# Choosing the pressure for a set change in volume per atom in GaIn3Sb2P2 (Cmm2)

The question is which pressure brings the change in volume per atom of GaIn3Sb2P2 (Cmm2) to -3.48 % within 0.20 %. It is answered by runs with PET-OMAD-S in UPET. Results can be obtained at 1, 2, 3 and 4 GPa only.

The search begins at 3 GPa, which gives -4.89 %. The result lies below the target. The direction is not yet known from a single run. A second run at 1 GPa gives -1.80 %. A linear estimate from the last two runs puts the target at about 2.1 GPa. The closest setting on offer is 2 GPa. It gives -3.42 %. This is within the tolerance. The search ends.